# Which of the films that contain cadmium meets the surface energy requirement

We look for a crystal with a surface energy of 0.122 J/m², within 0.030 J/m², among 11 films that contain cadmium. Candidates are calculated one at a time with MACE-MPA-0, using MACE. The following table gives the mean nearest-neighbour distance of the candidates, based on earlier calculations.

| candidate | crystal structure | film | mean nearest-neighbour distance (Å) |
|---|---|---|---|
| AlInCdO4(11-20) | R3m | 5.0 Å | 1.961 |
| Cd2SnO4(010) | Pbam | 5.0 Å | 2.117 |
| Cd3TeS2(11-20) | P-3m1 | 6.0 Å | 2.754 |
| MgZnCdTe3(11-20) | P3m1 | 6.8 Å | 2.720 |
| ZnCdO2(11-20) | P3m1 | 3.4 Å | 1.959 |
| Cs4CdAsP(11-20) | R3m | 6.2 Å | 3.093 |
| Zn2CdHg3Se3S3(10-10) | P31m | 18.5 Å | 2.468 |
| MgCd2Te3(11-20) | P3m1 | 7.0 Å | 2.796 |
| MgZn2CdO4(010) | Cm | 6.8 Å | 1.968 |
| ZnCdHgTe3(010) | Imm2 | 4.6 Å | 2.715 |
| LiCd(10-10) | R-3m | 5.2 Å | 2.904 |

Since earlier results for films that contain cadmium mostly pair a larger mean nearest-neighbour distance with a lower surface energy, the mean nearest-neighbour distance of each candidate serves as a guide to its surface energy.

The first candidate is Cd3TeS2(11-20), and its surface energy comes out at 0.437 J/m². This is too high, so the next candidate has a larger mean nearest-neighbour distance: Cs4CdAsP(11-20), whose mean nearest-neighbour distance is 3.093 Å. It gives 0.097 J/m². This crystal meets the requirement, and the search ends here.